### Dependence of the mean nearest-neighbour distance of Mg3PbS4 (R3m) on the pressure

For Mg3PbS4 (R3m), the pressure is varied until the calculated mean nearest-neighbour distance equals 2.462 Å within 0.003 Å. All runs use r2SCAN in VASP 6.6.1. Calculations are available only at the settings 0, 1, 2, 3 and 4 GPa.

The initial run is made at 2 GPa and gives 2.467 Å.

At this stage the value was too high. It is known that pressure usually brings the atoms closer together. The search therefore turned to 3 GPa, and the result was 2.454 Å. No available setting meets the tolerance. The settings 2 GPa and 3 GPa are neighbours, and the target of 2.462 Å lies between their results, but neither result is close enough. The closer of the two is 2 GPa, with 2.467 Å. A straight line between the two results reaches the target at about 2.4 GPa.